The question addressed here is at which pressure the lattice parameter c of Si4Ge2SnC3 (P3m1) comes to 14.661 Å within 0.010 Å. Calculations with PET-MAD-S 1.6 in UPET provide the answer. Runs can be carried out at 0, 2.5, 5 and 10 GPa, and at no other setting.

The first run, at 0 GPa, gives 14.780 Å. Physical reasoning fixes the next step. The present value is too high, and pressure usually shortens the lattice parameters, so the search continues with 5 GPa, giving 14.661 Å. With the result inside the tolerance, the search is complete after two runs.